### Maximum atomic spin moment of crystals of two elements: search for a target value

To identify a crystal with a maximum atomic spin moment of 1.0 μB (tolerance 0.1 μB) among 12 crystals of two elements, candidates were calculated sequentially with PBEsol in VASP.

Values of density of states near the Fermi level for each candidate, from earlier calculations, are listed below.

| candidate | structure | DOS within 0.2 eV of the Fermi level (states/eV per atom) |
|---|---|---|
| CoCu3 | Pmm2 | 0.838 |
| Ni3Ru5 | Im-3m | 1.314 |
| Mn2Au | I4/mmm | 0.758 |
| Co4Ni | C2/m | 1.116 |
| Co2Sb | P4/nmm | 1.447 |
| FeNi3 | Pmmn | 0.874 |
| MnO2 | Pnnm | 0.236 |
| CoRu2 | P6_3/mmc | 1.011 |
| VS | rock salt | 1.426 |
| Ni3Au | Imm2 | 1.646 |
| Fe2Pd | C2/c | 0.916 |
| MnSe | zinc blende | 0.461 |

For crystals of two elements, earlier results indicate that a higher density of states near the Fermi level mostly goes with a smaller maximum atomic spin moment. The next candidate is chosen on this basis. The search starts with Mn2Au, which gives 3.2 μB. Since the value is above the target, Co2Sb is chosen next for its higher density of states near the Fermi level of 1.447 states/eV per atom. It yields 1.0 μB. The crystal therefore matches the target, and no further candidates are needed.